**Finding the strain along [010] under uniaxial stress that gives Hf3VS8 (P2/m) a chosen transverse strain**

We want to find the strain along [010] under uniaxial stress at which Hf3VS8 (P2/m) has a transverse strain of -0.442 %, with a tolerance of 0.040 %. To do this, we run PBE+D3(BJ) calculations in GPAW 26.7.0 at several settings. Keep in mind that the search is limited to the settings -2, -1, +1 and +2 %, because runs can only be carried out at these.

Our first calculation is at -1 %. The result is 0.185 %. The result so far is too high. Since a crystal that is stretched in one direction usually shrinks across it, the next setting should lie on the side that corrects this, so we ran +1 %, which gave -0.195 %.

The last two runs define a straight line, and it meets the target at about +2.3 %. Since +2 % is the nearest setting we can use, we run there and find -0.416 %. This meets the target within the tolerance, and the search stops here. All together, three runs were made.